The share of Pb replaced by Sn at which PbO2 (rutile) attains a given lattice parameter a

At what share of Pb replaced by Sn does the lattice parameter a of PbO2 (rutile) come to 4.992 Å, within 0.010 Å? This is settled by calculations with PBEsol in VASP 6.6.1. Runs could be performed at 0, 25, 75 and 100 % and at no other settings.

The search starts at 100 %, which gives 4.773 Å. The first run, at the extreme end of the available settings, gives a value below the target, so only the settings on one side remain. The next is 75 %, which gives 4.827 Å. The step moved toward the target without reaching it. Going further, to 25 %, gives 4.940 Å. A straight line through the last two runs reaches the target at about 2 %. The nearest available setting, 0 %, gives 4.999 Å. With this value inside the tolerance, no further runs are needed.